Question: at which thickness of a film with (110) faces does the minimum direct gap of LiCl (rock salt) reach 6.395 eV, within 0.010 eV? Calculations with HSE06@PBE in GPAW 26.7.0 are used to answer it. Relaxation of the crystal structures had been carried out with PBEsol beforehand. Runs are available only at 5.4, 9, 12.6 and 16.1 Å.

A first calculation at 12.6 Å returns 6.373 eV.

Too low. With only one point the direction is unclear, so 9 Å was tried next, giving 6.272 eV.

Wrong direction. Moving to 16.1 Å, on the other side, gives 6.401 eV.

That is within tolerance of the target, so the search stops here.

Run log, in chronological order:

```
thickness (Å)	minimum direct gap (eV)
12.6	6.373
9	6.272
16.1	6.401
```